## Reaching a target volume per atom in Zr2HfTiO8 (C222) by varying the biaxial strain in the (010) plane

The aim is to find the biaxial strain in the (010) plane at which the volume per atom of Zr2HfTiO8 (C222) reaches 12.97 Å³, within 0.02 Å³. Calculations with LDA in SIESTA are used to answer this. Runs can be performed at -3, -1.5, 0, +1.5 and +3 %, and at no settings in between.

At −3 %, the first calculation gives a value of 12.90 Å³. At this point the result is too low. It is known that stretching a crystal usually gives it more volume. This points the search toward 0 %, where the value is 13.13 Å³. A linear estimate from the last two results places the target near −2.1 %, so the next run is at −1.5 %, the closest available setting. It yields 13.02 Å³. Both neighbouring settings, −3 % and −1.5 %, miss the tolerance, although the target of 12.97 Å³ lies between their results. The search therefore reports −1.5 % as the closest, with 13.02 Å³. Interpolating linearly between the two results gives an estimate of about −2.1 %.